The task is to find which of 9 crystals of space group P-4m2 has a minimum direct gap of 3.284 eV, within 0.100 eV. We calculate the minimum direct gap one candidate at a time with r2SCAN in the unnamed code.

The table below lists the formation energy of each candidate from earlier calculations.

\begin{tabular}{lr}
\hline
candidate & formation energy (eV/atom) \\
\hline
YTaO4 & -3.3270 \\
In3AsP2 & -0.3759 \\
ZrTiCo2P2 & -1.0050 \\
ZrSiO4 & -2.7746 \\
TiSiC2 & -0.1926 \\
AlGaIn2P4 & -0.4844 \\
ZnCdO2 & -1.3703 \\
NbGaO4 & -2.4552 \\
B2PN & -0.3310 \\
\hline
\end{tabular}

Among crystals of space group P-4m2, those with a higher formation energy mostly have a smaller minimum direct gap, according to earlier results. We use this to choose the next candidate.

Starting with In3AsP2, we obtain 0.676 eV.

That is too low, so the next candidate has a lower formation energy: YTaO4, at −3.3270 eV/atom. It gives 3.312 eV.

This crystal fits the target of 3.284 eV, and the search stops here.